A target minimum optical phonon frequency among crystals of space group R3m

For 9 crystals of space group R3m, PBE calculations in Quantum ESPRESSO determine the minimum optical phonon frequency one crystal at a time until one matches 53.9 cm⁻¹ within 4.0 cm⁻¹.

The following table lists the volume per atom for each candidate, taken from earlier calculations.

| candidate | volume per atom (Å³) |
|---|---|
| CdPbTeSe | 29.228 |
| ZrSiC2 | 13.444 |
| Al4SbAsP2 | 23.633 |
| CoPtSeO | 14.164 |
| RbClO3 | 19.765 |
| Hg2TeSe | 33.878 |
| GaAlSb2 | 29.985 |
| ScBN2 | 10.090 |
| Ca2ClF3 | 17.377 |

This trend holds for crystals of space group R3m in earlier results: as the volume per atom gets larger, the minimum optical phonon frequency mostly gets lower. It guides which candidate comes next. The search begins with ZrSiC2, which gives 136.5 cm⁻¹. To bring the value down, the next candidate is CdPbTeSe, with a larger volume per atom of 29.228 Å³. It gives 40.9 cm⁻¹. Too low, so we choose RbClO3, whose volume per atom is smaller at 19.765 Å³. Its result is 72.1 cm⁻¹. From a straight line through the last two points, the target lies at a volume per atom near 25.285 Å³. The nearest remaining crystal, Al4SbAsP2 at 23.633 Å³, returns 51.7 cm⁻¹. This crystal reaches the target of 53.9 cm⁻¹ within the tolerance, and the search stops.